**Tuning the electron affinity of GaTlSe2 (I4/mcm) by thickness of a film with (100) faces**

At which thickness of a film with (100) faces does the electron affinity of GaTlSe2 (I4/mcm) reach 4.46 eV, within 0.02 eV? Calculations with r2SCAN in VASP 6.6.1 answer this. Before these calculations, all structures had been relaxed with LDA. Values are available at 3.9, 7.8, 11.7 and 15.6 Å. Other settings have no entries.

First run: at 11.7 Å, 4.81 eV. Too high. A single run gives no direction, so we try 15.6 Å. The result is 4.83 eV. The result got worse, so the direction was wrong. We try 7.8 Å instead and get 4.78 eV. The last step helped, but not enough. Next is 3.9 Å. It gives 4.46 eV. This is within the tolerance. The search ends here.